### Searching crystals of space group Pmmn for a wanted band gap

We have 10 crystals of space group Pmmn. We want one with a band gap of 0.532 eV, give or take 0.100 eV. Each candidate is calculated in turn, using revTPSS in VASP. A note on structures. These were relaxed with r2SCAN before the calculations here.

Each candidate's mean atomic mass is known in advance. The table gives it:

```
candidate,mean atomic mass (u)
ScTaC2,62.48
ZrHfO4,55.62
ZnSnO2,54.02
ZrTiO4,33.85
V2O5,25.98
TaNi3,89.26
ZrNbO4,41.35
MgSnO2,43.75
NbNi3,67.25
TaPt3,191.55
```

For crystals of space group Pmmn, past results show a trend. When the mean atomic mass is higher, the band gap is mostly smaller. We let this guide the search. First up: NbNi3. We get a band gap of 0.000 eV. Since the value is too low, a crystal with a lower mean atomic mass is chosen next. This is ZnSnO2, with 54.02 u, and it gives 0.578 eV. We have found the crystal we were looking for. The search is over.